Pressure needed for a target lattice parameter a of BaCaHf2O6 (Pmm2)

For BaCaHf2O6 (Pmm2), the lattice parameter a depends on the pressure. Runs with PET-OMat-S+D3(BJ) in UPET 0.3.1 find the pressure that gives 4.12 Å, within 0.01 Å. The available settings are 0, 2, 4 and 6 GPa. No other setting can be run.

The first run, at 4 GPa, gives 4.09 Å. Result so far: too low. From physics, pressure usually shortens the lattice parameters. The search therefore continues with 2 GPa, which gives 4.10 Å. The value moved toward the target but did not reach it. So the run at 0 GPa goes further. It gives 4.12 Å. This is within the tolerance. The search ends.